The task here is to find the biaxial strain in the (10-10) plane at which Ti6VSiC4 (P-6m2) has a maximum atomic spin moment of 0.597 μB, allowing 0.008 μB either way. The calculations use PBEsol in VASP 6.6.1. I can only run the calculation at the following settings: 0, +1, +2 and +3 %.

At 0 % the calculation gives 0.542 μB. Since I began at an extreme setting and the value was too low, every remaining candidate lies on one side of it. I therefore move to +2 % and obtain 0.664 μB. A straight line through the last two runs reaches the target at about +0.9 %. The nearest setting available is +1 %, which gives 0.599 μB. With this I have reached 0.597 μB within the tolerance, after three runs in all.